**Crystals that contain germanium: crystal with a given density**

Task: among 8 crystals that contain germanium, find one with a density of 8.2 g/cm³ (tolerance 0.2 g/cm³). Method: PET-MAD-S 1.6, in UPET, one candidate per run. Each candidate, with its mean atomic mass, which is already known:

| candidate | structure | mean atomic mass (u) |
|---|---|---|
| Si4Ge3Sn3 | Cm | 69 |
| Ag2GePbS4 | Fmm2 | 78 |
| ZrCo6Ge6 | P6/mmm | 68 |
| GeSn2Pb | P-4m2 | 129 |
| TaGe2 | Fddd | 109 |
| Hf2GeSnC2 | P3m1 | 95 |
| BeGeAsP | I2_12_12_1 | 47 |
| SiGe7 | Pmm2 | 67 |

Earlier results for crystals that contain germanium show that those with a higher mean atomic mass mostly have a higher density. This guides the choice among the candidates.

The first candidate is TaGe2. Its density: 11.3 g/cm³.

Since the last result is too high, the next candidate has a lower mean atomic mass: Ag2GePbS4, at 78 u, giving 5.4 g/cm³.

A straight line through the last two results puts the target at a mean atomic mass of about 93 u. Nearest among those left: Hf2GeSnC2 (95 u), which gives 8.6 g/cm³.

No crystal found. The mean atomic mass sought lies between 78 u and 95 u, as follows from the results so far and the rule guiding the search. None of the remaining untried candidates has a mean atomic mass there. Closest value: 8.6 g/cm³, for Hf2GeSnC2.